Identification of a crystal with a target work function among films that contain phosphorus

Which of 9 films that contain phosphorus has a work function of 2.83 eV, within 0.01 eV, was determined by calculating the work function of the candidates one by one with PBE in GPAW 26.7.0.

Earlier calculations provide the mean nearest-neighbour distance for every candidate. These values are given below.

```
candidate,crystal structure,film,mean nearest-neighbour distance (Å)
InP(001),rock salt,13.8 Å,2.7268
CoWP(100),Pnma,11.6 Å,2.2715
Cs2ZrAsP(010),Immm,10.7 Å,2.9448
NbAsP(100),C2/m,12.1 Å,2.5732
Ir2P(111),antifluorite,6.5 Å,2.3790
TaVP2(100),Imm2,8.1 Å,2.3891
HfMoP2(010),Imm2,6.8 Å,2.5063
CrFeBP(100),Pmn2_1,3.4 Å,2.0560
MoP(11-20),WC type,14.6 Å,2.4371
```

Among films that contain phosphorus, a larger mean nearest-neighbour distance has been found in earlier results to go mostly with a smaller work function, and the selection was guided accordingly. For NbAsP(100), the first candidate, the work function was calculated as 4.58 eV. The value being above the target, the next candidate was Cs2ZrAsP(010), which has a larger mean nearest-neighbour distance (2.9448 Å). It gave 2.83 eV. Agreement within the tolerance was thereby obtained, and the search among the crystals was ended after two runs.